### Target volume per atom of ScInN2 (C2/m) by varying the share of In replaced by Al

Question: which share of In replaced by Al gives ScInN2 (C2/m) a volume per atom of 10.529 Å³, to within 0.100 Å³? Runs with GPAW at the PBEsol level settle it. The calculations are limited to 0, 33.3, 66.7 and 100 %.

Starting at 0 %, we obtain 11.850 Å³. Since the first run was already at an end of the range and came out too high, all remaining settings lie on one side. 33.3 % is next and gives 11.149 Å³. A straight line through the last two runs reaches the target near 63 %. The nearest available setting, 66.7 %, gives 10.514 Å³. The result is within tolerance, which ends the search after three runs.